For InHF2 (P4/mmm), the aim is to find the biaxial strain in the (001) plane at which the density becomes 4.07 g/cm³, within 0.01 g/cm³. This was done with PBEsol+D3(BJ), using GPAW. Keep in mind that we can run it at -2.4, -1.6, -0.8 and 0 %, and at no other setting.

At 0 %, the first calculation gave 3.97 g/cm³. Up to now the value is too low. It is known that stretching a crystal usually lowers its density. Following that, the search moves on to -0.8 %, where the result is 4.03 g/cm³. Going by a straight line through the last two points, the target should be reached near -1.33 %. The nearest available setting, -1.6 %, gave 4.09 g/cm³. The closest result comes from -1.6 %, at 4.09 g/cm³, and it still lies outside the tolerance. The target of 4.07 g/cm³ sits between the results for -1.6 % and -0.8 %, two neighbouring settings, and a straight line between those results would reach it at about -1.33 %.

Here are all the runs described above, in the order I made them.

| strain (%) | density (g/cm³) |
|---|---|
| 0 | 3.97 |
| -0.8 | 4.03 |
| -1.6 | 4.09 |